### Setting the lattice parameter a of Al2O3 (R-3c) by varying the pressure

Which pressure gives Al2O3 (R-3c) a lattice parameter a of 4.6922 Å, within 0.0020 Å? We address this with rigid-ion Morse calculations in LAMMPS. Calculations are available only at 0, 1.5, 3, 4.5 and 6 GPa.

We start at 6 GPa. This gives 4.6796 Å. The current result is too low. It is known that pressure usually shortens the lattice parameters. This points to 3 GPa, which yields 4.6950 Å. The target lies between the results at 3 GPa and 6 GPa, so the next run is at 4.5 GPa, between the two. It gives 4.6872 Å. Between 3 GPa and 4.5 GPa, two neighbouring settings, the result passes the target of 4.6922 Å. Both results lie outside the tolerance. With 4.6950 Å, 3 GPa is the closer of the two. The target would be reached at roughly 3.5 GPa on a straight line.